The question addressed here is at which pressure the band gap of Ga2In3AsP4 (R3m) reaches 0.696 eV, within 0.020 eV, and calculations with SIESTA at the PBE+D3 level are used to answer it. Because runs can be performed only at 0, 2, 4 and 8 GPa, the discussion that follows is confined to these settings.

The search begins at 0 GPa, where the result is 0.410 eV.

A value that is too low at the very end of the range leaves only the settings on one side to be tried, and the search accordingly moved to 4 GPa, where the result was 0.684 eV.

As this result falls within the tolerance around the target of 0.696 eV, the search stopped at this point.